## Selecting a crystal from the crystals of three elements by its mean nearest-neighbour distance

The aim was to identify, among 14 crystals of three elements, a crystal whose mean nearest-neighbour distance is 2.48 Å to within 0.03 Å, with each candidate calculated in turn by PET-OMat-S in UPET.

The table below gives the known mean atomic mass for all candidates.

<table>
<tr><th>candidate</th><th>structure</th><th>mean atomic mass (u)</th></tr>
<tr><td>TiFePd</td><td>Imma</td><td>70.04</td></tr>
<tr><td>Ni2PtRu</td><td>R-3m</td><td>103.38</td></tr>
<tr><td>YZrFe4</td><td>F-43m</td><td>67.25</td></tr>
<tr><td>ZrTiN2</td><td>P3m1</td><td>41.78</td></tr>
<tr><td>FeCoNi2</td><td>I-4m2</td><td>58.04</td></tr>
<tr><td>HfPtSi2</td><td>Pmn2_1</td><td>107.44</td></tr>
<tr><td>Fe3PO7</td><td>R3m</td><td>28.23</td></tr>
<tr><td>TiSi2C3</td><td>P3m1</td><td>23.34</td></tr>
<tr><td>Co2NiAg</td><td>P4/mmm</td><td>71.11</td></tr>
<tr><td>Cu5AuSn6</td><td>C2/m</td><td>102.25</td></tr>
<tr><td>CrMoSb4</td><td>P2/m</td><td>105.83</td></tr>
<tr><td>NiAg2Sn</td><td>Pmmn</td><td>98.29</td></tr>
<tr><td>HfCrN2</td><td>P-6m2</td><td>64.62</td></tr>
<tr><td>PdRuSi2</td><td>P4/mmm</td><td>65.91</td></tr>
</table>

In earlier results for crystals of three elements, crystals with a higher mean atomic mass mostly had a larger mean nearest-neighbour distance as well, which guides the selection here.

The search starts with HfPtSi2, which yields a mean nearest-neighbour distance of 2.59 Å. The value lies above the target, and the next candidate, NiAg2Sn, has a lower mean atomic mass of 98.29 u. It yields 2.75 Å. For NiAg2Sn, the result moved away from the target rather than toward it, indicating that more than the mean atomic mass is at play. With the result above the target, we turned to TiFePd, whose mean atomic mass of 70.04 u is lower, and found 2.59 Å. On a linear estimate from the two most recent results, the target corresponds to a mean atomic mass near 50.62 u. The closest remaining candidate is FeCoNi2, at 58.04 u. Its result is 2.49 Å. This matches the target of 2.48 Å within the tolerance, so this crystal is the one in question.